### On the biaxial strain in the (001) plane required for a chosen volume per atom in FeNi (P4/mmm)

The aim is to find the biaxial strain in the (001) plane that brings the volume per atom of FeNi (P4/mmm) to 11.09 Å³ with a tolerance of 0.01 Å³. Calculations are carried out at the r2SCAN level in VASP 6.6.1. The search is restricted to the discrete settings -0.5, 0, +0.5 and +1 %.

The first calculation, at +0.5 %, gives 11.19 Å³. The present value is too high. Because stretching a crystal usually gives it more volume, the appropriate next setting is -0.5 %, and this yields 11.09 Å³. Agreement with 11.09 Å³ is thus achieved within the tolerance, concluding the search after two runs.